### Matching a wanted density within crystals of space group P-3m1

There are 10 candidates, all crystals of space group P-3m1. The goal is a density of 6.7 g/cm³, with a tolerance of 0.2 g/cm³. Calculations use r2SCAN in GPAW, one crystal at a time.

Below, each candidate appears with its known mean atomic mass.

| candidate | mean atomic mass (u) |
|---|---|
| TaNb2CN2 | 67.8 |
| LaScAl2O6 | 33.4 |
| Cd3P2 | 79.8 |
| PdIr5 | 177.9 |
| PdPtS2 | 91.4 |
| Cs3CdPb2F9 | 73.1 |
| Pb3Te2Se | 159.3 |
| TiNbAlC | 44.9 |
| SrSi2Ge2 | 57.8 |
| Al2SnC2 | 39.3 |

The choice is guided by earlier results for crystals of space group P-3m1. There, a higher mean atomic mass usually means a higher density.

The opening candidate, Cs3CdPb2F9, yields 5.8 g/cm³.

This undershoots. The search turns to Cd3P2, whose mean atomic mass is higher at 79.8 u. The result is 6.2 g/cm³.

The result is too low. Next is PdPtS2, with a higher mean atomic mass (91.4 u). It gives 9.1 g/cm³.

The target of 6.7 g/cm³ was not reached. The results point to a mean atomic mass between 79.8 u and 91.4 u for the wanted crystal. This follows from the rule that guided the search. No untried candidate has a mean atomic mass in that window. The best result was 6.2 g/cm³, for Cd3P2.